The aim here is to find the biaxial strain in the (001) plane that gives Fe2NiPt (P2/m) a strain normal to the plane of -0.9 %, within 0.1 %. All runs use PBE, in VASP. The available runs are limited to -1.5, -0.75, +0.75 and +1.5 %.

A first run is made at -0.75 %. The result is 0.5 %. The next run uses +1.5 % and gives -0.9 %. This choice follows from the last result, which was too high, and from the fact that a crystal that is stretched in a plane usually gets thinner across it. This is within the tolerance. The search ends here.